The question to be answered is at which strain along a shortest lattice vector under uniaxial stress the band gap of W2SeS3 (single layer) reaches 1.814 eV, within 0.004 eV. It is answered by calculations with PW91 in SIESTA. The crystal structures had been relaxed with PBEsol before these calculations were made. It is assumed that runs are possible at 0, +0.5, +1 and +1.5 % and at no other settings.

A starting value of 1.855 eV is obtained at +1 %.

As the result lies too high and one run gives no direction, a second calculation is carried out at 0 %. It yields 1.901 eV.

The linear estimate from the last two runs is about +1.89 %. Since +1.5 % is the nearest available setting, it is chosen, and it gives 1.814 eV.

Since this lies within the tolerance, no further run is needed.